**Finding the pressure that gives Li2O (antifluorite) the wanted band gap**

At which pressure does the band gap of Li2O (antifluorite) reach 5.970 eV, within 0.010 eV? I answer this question with r2SCAN calculations in Quantum ESPRESSO 7.5. For this question, I am limited to 0, 4, 8, 12 and 16 GPa.

My first run is at 0 GPa. The result is 5.757 eV.
Since I began at an extreme setting and the value was too low, every remaining candidate lies on one side of it. I therefore move to 4 GPa and obtain 5.841 eV.
Fitting a straight line through the two latest runs, I estimate 10.1 GPa. At 12 GPa, the closest setting available, the value is 5.973 eV.
The result is close enough to the target, so I end the search after three runs.